Finding the right biaxial strain in the (001) plane for a target density of ZnTe (zinc blende)

For ZnTe (zinc blende), which biaxial strain in the (001) plane brings the density to 5.69 g/cm³, give or take 0.01 g/cm³? We find out by running PBEsol in VASP 6.6.1. Calculations can be done at 0, +0.75, +1.5 and +2.25 % and at no other settings.

At 0 %, the first result is 5.74 g/cm³.

So far the result is too high. We know that stretching a crystal usually lowers its density. That points us to +0.75 %, and this run gives 5.70 g/cm³.

That is within the tolerance, so the search ends here after two runs.